# Screening crystals that contain phosphorus for a wanted elastic constant C44

The task is to pick, from 14 crystals that contain phosphorus, a crystal whose elastic constant C44 is 45.9 GPa, within 2.0 GPa. The elastic constant C44 is computed with LDA in CP2K, one candidate after another.

The formation energy values below come from earlier calculations, one for each candidate.

| candidate | structure | formation energy (eV/atom) |
|---|---|---|
| Al4AsP3 | I-42m | −0.60 |
| GaB3P4 | P-43m | −0.25 |
| Ga2InAs2P | I-4m2 | −0.29 |
| Al4SbAsP2 | P-42m | −0.44 |
| Al2PN | P-4m2 | −0.96 |
| ScP | rock salt | −1.63 |
| Al2InAsP2 | I-4m2 | −0.44 |
| In3SbP2 | P3m1 | −0.13 |
| Al3P2N | I-4m2 | −0.78 |
| AlGa2SbP2 | P3m1 | −0.32 |
| Al2GaAs2P | P3m1 | −0.48 |
| Zn2PBr | P-6m2 | −0.19 |
| InP | zinc blende | −0.22 |
| Cr3GaP | Pm-3m | 0.48 |

To choose the next candidate, it helps that for crystals that contain phosphorus a higher formation energy has mostly gone with a lower elastic constant C44 in earlier results. First up is GaB3P4, and its elastic constant C44 is 135.1 GPa. Too high, so the next choice is Cr3GaP, whose formation energy is higher at 0.48 eV/atom. The result is 16.1 GPa. This is too low. Going to a lower formation energy leads to Zn2PBr, at −0.19 eV/atom, which gives 24.7 GPa. That falls short, so the next candidate is InP, with a lower formation energy of −0.22 eV/atom. Its result is 45.1 GPa. That is within tolerance, so this crystal is the answer to the search.